### Tuning AlBPN (P-6m2) to a target band gap by way of the biaxial strain in the (0001) plane

Goal: find the biaxial strain in the (0001) plane at which the band gap of AlBPN (P-6m2) reaches 0.497 eV, within 0.005 eV. Calculations with PBE+D3(BJ) in VASP 6.6.1 answer this. The settings open to us are limited to -0.75, 0, +0.75 and +1.5 %.

The first run, at −0.75 %, gives 0.593 eV. Since the first run was at the end of the range and already came out too high, the search can move in one direction only. +0.75 % gives 0.531 eV. A linear estimate from the last two runs points to about +1.57 %. The closest available setting, +1.5 %, gives 0.497 eV. +1.5 % meets the target with 0.497 eV, after three runs.